Screening crystals of space group Cm for a specified mean nearest-neighbour distance

Which of 13 crystals of space group Cm has a mean nearest-neighbour distance of 2.300 Å, to within 0.030 Å? To answer this, the mean nearest-neighbour distance is calculated with PBE in VASP 6.6.1 for one candidate at a time.

Known values of the mean atomic mass for all candidates are collected in the table below.

| candidate | mean atomic mass (u) |
|---|---|
| Si2Pb | 87.8 |
| La4S5O | 73.2 |
| MnSiCO | 27.8 |
| YSc2In2N5 | 47.8 |
| Y2ScAlO6 | 34.6 |
| AlGa3O6 | 33.2 |
| TiCrCN | 31.5 |
| TaVCN | 64.5 |
| YAl3Ga2N6 | 32.8 |
| Ga5AsN4 | 48.0 |
| CsCuH4SO5 | 26.0 |
| Si2SnC5 | 29.4 |
| Si3Ge4Sn | 61.7 |

The choice is guided by a trend in earlier results for crystals of space group Cm: those with a higher mean atomic mass mostly show a larger mean nearest-neighbour distance.

1. The search begins with Si3Ge4Sn, whose mean nearest-neighbour distance is calculated to be 2.451 Å.
2. Being too high, this value points to a crystal with a lower mean atomic mass. YSc2In2N5, with 47.8 u, is calculated next and gives 2.285 Å.

Accordingly, this is the crystal that was looked for, and no further candidates need be examined.